# Li3PO4 (Pnma): biaxial strain in the (010) plane needed for a given minimum direct gap

The biaxial strain in the (010) plane is sought at which the minimum direct gap of Li3PO4 (Pnma) comes to 6.056 eV, to within 0.020 eV. Runs use vdW-DF with SIESTA 5.4.2. The crystal structures were relaxed beforehand with r2SCAN. Calculations are available only at 0, +1, +2 and +3 %.

The first run, at 0 %, gives 6.302 eV. Because the first run, at the end of the range, gave too high a value, all remaining candidates lie on one side. The next is +1 %, with a result of 6.207 eV.

A linear estimate through the last two points gives about +2.6 %, so the next run is at +3 %. It yields 6.015 eV. The results at +1 % and +3 % enclose the target, so the search continues at +2 %, with 6.111 eV. The search ends without a setting that satisfies the tolerance. The results for the neighbours +2 % and +3 % lie on either side of 6.056 eV. The better of the two is +3 %, at 6.015 eV. Linear interpolation between them suggests a setting of about +2.6 %.